Among 12 crystals with the rock-salt structure, I searched for one with a longitudinal speed of sound within 0.10 km/s of 6.26 km/s, calculating the candidates one at a time with r2SCAN in GPAW. Values of the mean nearest-neighbour distance from earlier calculations are available for all candidates. They are listed here.

| candidate | mean nearest-neighbour distance (Å) |
|---|---|
| InN | 2.327 |
| ZnTe | 2.862 |
| TaB | 2.294 |
| LaSe | 3.052 |
| MgS | 2.602 |
| PtSe | 2.626 |
| NiH | 1.843 |
| SrS | 3.022 |
| HfB | 2.418 |
| TaGe | 2.616 |
| SnSb | 3.064 |
| PtS | 2.512 |

I relied on a trend seen in earlier results for crystals with the rock-salt structure: where the mean nearest-neighbour distance is larger, the longitudinal speed of sound mostly falls.

1. My first calculation was for PtS. The result is 4.23 km/s.
2. Too low, so I looked for a smaller mean nearest-neighbour distance and took NiH (1.843 Å). The result is 6.33 km/s.

This crystal is the one I was looking for.